Task: determine the share of Mo replaced by W for which the lattice parameter a of Mo (bcc) equals 3.1805 Å to within 0.0010 Å, using PBE calculations in SIESTA. We may carry out runs at 0, 25, 50, 75 and 100 % and at no intermediate or additional settings.

The first run, at 0 %, gives 3.1653 Å. Since the first run was already at an end of the range and came out too low, all remaining settings lie on one side. 25 % is next and gives 3.1706 Å. A linear estimate from the last two runs puts the target near 72 %. We take the closest setting, 75 %, and obtain 3.1809 Å. This falls within the tolerance, which ends the search.